This search goes through 8 crystals of three elements, calculating one minimum direct gap at a time with PBEsol in CP2K, until one comes within 0.10 eV of 0.67 eV. For the structure relaxation, HSE06 was used, which is not the method behind the values shown here. Before the search begins, the mean atomic mass is known for every candidate. The table lists these values.

| candidate | structure | mean atomic mass (u) |
|---|---|---|
| NbCuN2 | R-3m | 46.1 |
| SrSnO3 | R-3c | 50.9 |
| SrZrO3 | R-3c | 45.4 |
| ZrSiO4 | I4_1/amd | 30.6 |
| SrPbO2 | P-3m1 | 81.7 |
| LaTaO4 | Cmc2_1 | 64.0 |
| Ba3MoO6 | C2/m | 60.4 |
| Ca2Ge3O8 | C2/m | 32.8 |

For crystals of three elements, a higher mean atomic mass has mostly gone together with a smaller minimum direct gap in earlier results, and this helps us decide which candidate to try.

The first candidate is SrSnO3, with a minimum direct gap of 2.08 eV.

Since the result is above the target, we look for a higher mean atomic mass. LaTaO4, at 64.0 u, gives 3.71 eV.

With LaTaO4, the value moved away from the target. The rule of thumb does not hold here, which means the mean atomic mass is not all that counts. We continue. Since the result is above the target, we look for a higher mean atomic mass. SrPbO2, at 81.7 u, gives 0.73 eV.

This result meets the tolerance, so this crystal is the one we wanted.